# A search among crystals that contain zinc for a given effective electron mass

The target is an effective electron mass of 0.08 mₑ, within 0.01 mₑ. There are 11 crystals that contain zinc to choose from. Each is calculated in turn with PBE+D3(BJ) in VASP.

Earlier calculations report the minimum direct gap for all candidates. The values are collected in the following table.

```
candidate    structure  minimum direct gap (eV)
ZnCdH2F2          Cmmm                      1.4
Zn2BrCl3          P3m1                      3.2
MgZnI4            P2/m                      2.4
MgZnO2           P-4m2                      2.0
ZnCd3Cl8          C2/m                      3.6
Zn2PI             P3m1                      0.8
ZnSnO2            I4mm                      1.3
ZnPbI4            P3m1                      2.0
MgZnSn2O4       P4/nmm                      1.6
ZnCdTeSe          P3m1                      0.7
Zn3Bi2S2Cl8       C2/m                      2.8
```

For crystals that contain zinc, earlier results link the minimum direct gap and the effective electron mass. A larger minimum direct gap mostly means a larger effective electron mass. The choice of candidates follows this rule.

ZnSnO2 is the first candidate. It gives 0.24 mₑ. Since the value is too high, we move to a smaller minimum direct gap. The candidate is ZnCdTeSe (0.7 eV), which gives 0.08 mₑ. The target of 0.08 mₑ is met by ZnCdTeSe, with 0.08 mₑ, after two runs.